The thickness of a film with (110) faces at which CdTe (zinc blende) reaches the wanted minimum direct gap

The minimum direct gap of CdTe (zinc blende) should come to 1.411 eV, within 0.040 eV. I searched for the thickness of a film with (110) faces that does this, using RPBE+D3 in GPAW. I didn't relax the structures with the method used here. They had been relaxed with PBE beforehand. The calculations can only be done at 4.7, 7, 9.4 and 11.7 Å, so those are the values to pick from.

I started at 9.4 Å. That gave 1.550 eV. That was above the target, and one run can't show the direction. A second run at 4.7 Å gave 2.238 eV. The value moved away from the target, so I turned around. A run at 11.7 Å gave 1.402 eV. So 11.7 Å does it, with 1.402 eV. In total I needed three runs.